This part looks for the biaxial strain in its plane that gives TaWTe4 (single layer) a work function of 4.83 eV, within 0.01 eV. All runs use PBEsol in ABINIT. We can only run the calculation at -2, -1, 0, +1 and +2 %.

The starting point is 0 %, with a result of 4.92 eV. This is above the target, and one point is not enough to show which way to move. A second run at -1 % gives 4.88 eV. The linear estimate from the last two runs is about -2.2 %. The nearest setting we can use is -2 %, and it gives 4.83 eV. This is close enough to the target of 4.83 eV, and the search ends after three runs.

Below is the full list of runs described so far, in the order in which they were made.

| strain (%) | work function (eV) |
|---|---|
| 0 | 4.92 |
| -1 | 4.88 |
| -2 | 4.83 |